We sought the pressure at which the lattice parameter c of Sn2TeS (P4/mmm) reaches 6.150 Å, within 0.005 Å. The lattice parameter c was calculated with PBE in the unnamed plane-wave code. Only 0, 0.5, 1 and 2 GPa are available as settings for the runs.

A first calculation at 0 GPa yields 6.192 Å. The current result is too high. Because pressure usually shortens the lattice parameters, the search moved to 1 GPa, which gave 6.147 Å. This lies within the tolerance, which ends the search after two runs. The exact value of 6.150 Å corresponds to about 0.933 GPa, interpolated between the runs.